Calculations with PBEsol in the unnamed plane-wave code, done one candidate at a time, are used to find which of 12 crystals that contain molybdenum has a density of 11.9 g/cm³ within 0.3 g/cm³.

Known values of mean atomic mass for all candidates are listed below.

```
candidate   structure  mean atomic mass (u)
ZrHf3Mo2N6         R3                 75.22
CrW3Mo2N6          R3                 73.29
TiPt2Mo5        P-4m2                114.72
Mo3B2          P4/mbm                 61.89
Zr2Ti3MoN6         Cm                 42.17
TiPtMo2      P4_2/mmc                108.71
VMoN           I4_1md                 53.63
WMoO4         P-42_1m                 57.30
TiNb2MoO8          Cm                 38.14
TiMo3N4         Pm-3m                 48.97
MoSiC2            R3m                 37.01
VAl2Mo5         P-4m2                 73.08
```

For crystals that contain molybdenum, earlier results show that the density is mostly higher where the mean atomic mass is higher. This rule guides which candidate comes next.

For VMoN, the first candidate, the calculation gives 8.1 g/cm³.

Since the result falls short of the target, ZrHf3Mo2N6 follows, its mean atomic mass being higher at 75.22 u. The result is 11.2 g/cm³.

The value is below the target. A candidate with a higher mean atomic mass, TiPtMo2 at 108.71 u, gives 11.8 g/cm³.

This is the crystal the search was looking for, found after three runs.